## The minimum direct gap of crystals of four elements: looking for a target value

The question in this section is which of 10 crystals of four elements has a minimum direct gap of 3.88 eV, to within 0.20 eV. The minimum direct gap was calculated one candidate at a time with DD-PBE0 in VASP. All structures had first been relaxed with r2SCAN, and these relaxed structures were then used for the calculations. The following table lists the known mean atomic mass of each candidate.

```
candidate    structure  mean atomic mass (u)
Al2Ga2SbP3        Amm2                  51.0
Al4SeC2S           I-4                  30.4
Mg2GeSnO6           R3                  33.6
SrCaZr2O6       P4/mmm                  40.6
Mg2AlAuTe4       I-42m                  97.9
AlInAsP            R3m                  61.9
HfTiN2O           I4mm                  54.1
Al2Ga2SbAs3       Amm2                  67.5
SrCaSn2O6       P4/mmm                  46.1
MgZnCd2O4         Amm2                  47.3
```

Previous results indicate that, for crystals of four elements, those with a higher mean atomic mass tend to have a smaller minimum direct gap. I used this to select the candidates.

The first candidate is AlInAsP, and its minimum direct gap comes out as 1.75 eV.

Since the result is too low, I moved to SrCaZr2O6, whose mean atomic mass is lower at 40.6 u, and this gives 5.36 eV.

The last two results give a linear estimate of about 49.3 u for the mean atomic mass. Among those left, Al2Ga2SbP3 comes nearest at 51.0 u, and its result is 0.76 eV.

Based on a straight line through the last two results, the mean atomic mass needed is about 43.9 u. The closest remaining candidate is SrCaSn2O6 (46.1 u), giving 3.94 eV.

This is within the tolerance, so this crystal is the one that was being looked for.